### Finding the biaxial strain in the (001) plane that gives Mg5ZnO6 (Cmmm) a target density

For Mg5ZnO6 (Cmmm), the biaxial strain in the (001) plane is varied until the density reaches 4.184 g/cm³ within 0.006 g/cm³. Each run is an LDA calculation in CP2K. Results are available for -1, -0.5, 0, +0.5 and +1 %, and nowhere in between.

Starting at 0 % gives a value of 4.212 g/cm³. So far the result is too high, and stretching a crystal usually lowers its density. This points to +0.5 % as the next setting. It gives 4.184 g/cm³. This is within the tolerance, so the search ends here.